Let me now determine at which strain along the line at right angles to a shortest lattice vector under uniaxial stress the maximum zone-centre phonon frequency without LO shift of GaS (single layer) equals 333.06 cm⁻¹ to within 0.80 cm⁻¹. I calculate it with PBE, running VASP 6.6.1. Keep in mind that the only settings I am able to compute are 0, +1.5, +3 and +6 %.

My first calculation is at +3 %. It gives 341.08 cm⁻¹. That is too high, and a single run does not tell me which way to go, so I try +6 % next. This gives 333.28 cm⁻¹. This is near enough to 333.06 cm⁻¹, and the search is finished.